AlBiO3 (cubic perovskite): finding the pressure that gives the wanted mean nearest-neighbour distance

At which pressure does the mean nearest-neighbour distance of AlBiO3 (cubic perovskite) come to 2.0194 Å, within 0.0010 Å? We run r2SCAN calculations in VASP to find out. At present the workflow accepts just the settings 0, 2.5, 5 and 10 GPa.

Our first run uses 0 GPa and returns 2.0342 Å. The current value is too high, and pressure usually brings the atoms closer together. The next run therefore uses 2.5 GPa and returns 2.0264 Å. The last two runs define a straight line that meets the target at roughly 4.7 GPa. We take 5 GPa, the nearest available setting, and obtain 2.0190 Å. This falls within the tolerance, which completes the search in three runs.